Which of the crystals that contain indium has the bulk modulus we want?

Among 12 crystals that contain indium, which one has a bulk modulus of 57.4 GPa, within 6.0 GPa? I find out with PET-OMat-S+D3(BJ) calculations in UPET 0.3.1, one crystal at a time.

Earlier calculations give the mean nearest-neighbour distance for each candidate, as listed here.

<table>
<tr><th>candidate</th><th>structure</th><th>mean nearest-neighbour distance (Å)</th></tr>
<tr><td>Sc2InN3</td><td>I4/mmm</td><td>2.222</td></tr>
<tr><td>Sc3AlIn2N6</td><td>P2/m</td><td>2.197</td></tr>
<tr><td>Sc2GaIn2N5</td><td>Cm</td><td>2.210</td></tr>
<tr><td>InN</td><td>zinc blende</td><td>2.172</td></tr>
<tr><td>ScAlIn2N4</td><td>R3m</td><td>2.213</td></tr>
<tr><td>YInN2</td><td>P-4m2</td><td>2.213</td></tr>
<tr><td>SrAlInS4</td><td>Ama2</td><td>2.404</td></tr>
<tr><td>AlIn3SbAsP2</td><td>Pm</td><td>2.531</td></tr>
<tr><td>GaInTeSe</td><td>Pm</td><td>2.591</td></tr>
<tr><td>In3AsP2</td><td>Cm</td><td>2.566</td></tr>
<tr><td>VInC2</td><td>P6_3mc</td><td>1.949</td></tr>
<tr><td>YIn5N6</td><td>P-3m1</td><td>2.351</td></tr>
</table>

I choose the candidates using a trend from earlier results: among crystals that contain indium, the bulk modulus is mostly lower where the mean nearest-neighbour distance is larger.

Starting with ScAlIn2N4, I find 193.9 GPa.

This is too high, so I take a crystal with a larger mean nearest-neighbour distance next: In3AsP2, whose mean nearest-neighbour distance is 2.566 Å. It gives 60.6 GPa.

This is the crystal I was after, which ends the search.